The aim is to find, among 9 crystals that contain potassium, a crystal with a volume per atom of 29.411 Å³ within 1.000 Å³. Candidates are calculated one after another with r2SCAN in the unnamed code.

Each candidate is listed here with its mean atomic mass, which needs no new calculation.

| candidate | mean atomic mass (u) |
|---|---|
| K3I2Cl (P-3m1) | 68 |
| Cs3KI2Cl2 (I4/mmm) | 95 |
| K2Na2H4Se3S (Cm) | 33 |
| KSrZr2O6 (P4/mmm) | 41 |
| K5BaSrSb3 (I-4m2) | 79 |
| KBaTi2O6 (Fm-3m) | 37 |
| K2GeAs2 (Ibam) | 60 |
| K3SbS4 (I-43m) | 46 |
| KSbO3 (R-3) | 42 |

Earlier results for crystals that contain potassium show that those with a higher mean atomic mass mostly have a larger volume per atom. This guides the choice of candidates.

1. We start with K3I2Cl, which gives 39.703 Å³.
2. Too high. A lower mean atomic mass should help, so K2GeAs2 (60 u) comes next and yields 30.881 Å³.
3. This is too high, so a crystal with a lower mean atomic mass is tried next: K3SbS4, whose mean atomic mass is 46 u. It gives 29.087 Å³.

This is the crystal that was sought, and no further candidates need to be checked.